The task is to determine the pressure at which the band gap of H15C14SO (P-1) reaches 0.36 eV, within 0.01 eV. This is addressed by calculations with rVV10 in Quantum ESPRESSO 7.5. Only the following settings can be evaluated: 0, 1, 2 and 4 GPa.

A first calculation at 0 GPa yields 0.61 eV.

The first run used the setting at one end of the available range, and its result was too high. Only settings on one side therefore remain, and the next run uses 1 GPa. It gives 0.51 eV.

Drawing a straight line through the two most recent results gives an estimate of about 2.5 GPa. At 2 GPa, the nearest setting available, the value is 0.43 eV.

The previous step moved toward the target without reaching it. A run further on, at 4 GPa, yields 0.36 eV.

With 0.36 eV at 4 GPa, the result lies within the tolerance, and the search is concluded after four runs.